This section determines the pressure at which the mean nearest-neighbour distance of MnNiSb (half-Heusler) reaches 2.487 Å, within 0.005 Å. The question is answered by calculations with PBEsol in VASP 6.6.1. Only the settings 0, 5, 10, 15 and 20 GPa are accessible to calculation.

An initial calculation at 0 GPa yields 2.520 Å.

The result so far is too high. The relation that pressure usually brings the atoms closer together determines the side on which the search continues, and the calculation at 10 GPa yields 2.464 Å.

A straight line fitted to the last two values meets the target at approximately 5.9 GPa. The run at 5 GPa, the setting closest to this estimate, returns 2.490 Å.

This agrees with the target within the tolerance, so no further calculation is required.